### Finding the share of N replaced by As that gives AlN (wurtzite) the right Young's modulus

At what share of N replaced by As does AlN (wurtzite) arrive at a Young's modulus of 292.70 GPa, give or take 10.00 GPa? The search below answers this with PET-OMAD-S calculations in UPET. Because runs can only be performed at 0, 16.7, 66.7, 83.3 and 100 %, the question comes down to choosing among these settings.

Starting at 66.7 %, the calculation returns 123.67 GPa. Since the value is too low and the direction is not yet known, a second run is made at 16.7 %. It yields 225.14 GPa. That moved in the right direction without quite getting there, and a run further on at 0 % gives 292.14 GPa. This result is close enough to the target of 292.70 GPa, and the search stops.